For Au (fcc), the question is which pressure gives an elastic constant C11 of 202 GPa, to within 2 GPa. It is answered with PBEsol calculations in VASP 6.6.1. No settings other than 0, 1.5, 3, 4.5 and 6 GPa are available for calculation.

Starting at 0 GPa gives 193 GPa.

Too low at the first, end-of-range setting. That leaves settings on one side only. The next, 1.5 GPa, gives 202 GPa.

That meets the target of 202 GPa within the tolerance, and the search stops after two runs.